## Screening films with (10-10) faces by surface energy

The aim is to find, among 12 films with (10-10) faces, one whose surface energy comes to 2.415 J/m², within 0.060 J/m². I ran EAM in LAMMPS for one candidate at a time. Here are the candidates with their mean nearest-neighbour distance, as found in earlier calculations:

```json
[
  {"candidate": "Ru(10-10)", "crystal structure": "hcp", "film": "9.3 Å", "mean nearest-neighbour distance (Å)": 2.6490},
  {"candidate": "TiAl(10-10)", "crystal structure": "P-3m1", "film": "5.1 Å", "mean nearest-neighbour distance (Å)": 2.7557},
  {"candidate": "Ni2Cu7(10-10)", "crystal structure": "P-31m", "film": "15.0 Å", "mean nearest-neighbour distance (Å)": 2.5150},
  {"candidate": "AuPd(10-10)", "crystal structure": "R-3m", "film": "4.1 Å", "mean nearest-neighbour distance (Å)": 2.6926},
  {"candidate": "Co(10-10)", "crystal structure": "hcp", "film": "10.8 Å", "mean nearest-neighbour distance (Å)": 2.4695},
  {"candidate": "TaCu(10-10)", "crystal structure": "R-3m", "film": "6.4 Å", "mean nearest-neighbour distance (Å)": 2.5920},
  {"candidate": "ZrTi2(10-10)", "crystal structure": "P6/mmm", "film": "12.1 Å", "mean nearest-neighbour distance (Å)": 2.8180},
  {"candidate": "AlAg(10-10)", "crystal structure": "R-3m", "film": "6.7 Å", "mean nearest-neighbour distance (Å)": 2.7727},
  {"candidate": "AgAu(10-10)", "crystal structure": "R-3m", "film": "4.2 Å", "mean nearest-neighbour distance (Å)": 2.7295},
  {"candidate": "MgAl(10-10)", "crystal structure": "R-3m", "film": "5.3 Å", "mean nearest-neighbour distance (Å)": 2.8469},
  {"candidate": "CuPt(10-10)", "crystal structure": "R-3m", "film": "3.9 Å", "mean nearest-neighbour distance (Å)": 2.5285},
  {"candidate": "Ag2Au7(10-10)", "crystal structure": "P-31m", "film": "8.6 Å", "mean nearest-neighbour distance (Å)": 2.7483}
]
```

Earlier results show that, among films with (10-10) faces, a larger mean nearest-neighbour distance mostly goes with a lower surface energy. This guided which candidate I tried next.

The first candidate was AuPd(10-10). Its surface energy came out as 1.382 J/m². The result was below the target, so the next run was Ni2Cu7(10-10), with its smaller mean nearest-neighbour distance of 2.5150 Å. It gave 2.425 J/m². That matches the target of 2.415 J/m² within the tolerance, which makes this crystal the one sought. The search took two runs.